We seek the biaxial strain in its plane at which HfTiAs2Br2 (single layer) has a band gap of 1.782 eV, to within 0.006 eV. The answer comes from LAK calculations run in VASP. The atomic positions and cell shapes had been optimised with PBE in advance. No settings other than 0, +1, +2 and +4 % can be run.

The first setting tried is 0 %. It gives 1.631 eV. The first run used an extreme setting, and its value was too low. Only settings on one side therefore remain. The next run uses +1 %. It gives 1.717 eV. Drawing a straight line through the two latest points places the target near +1.8 %. The run is made at +2 %, the nearest available setting, and gives 1.779 eV. The target of 1.782 eV is thus met within the tolerance. The search ends after three runs.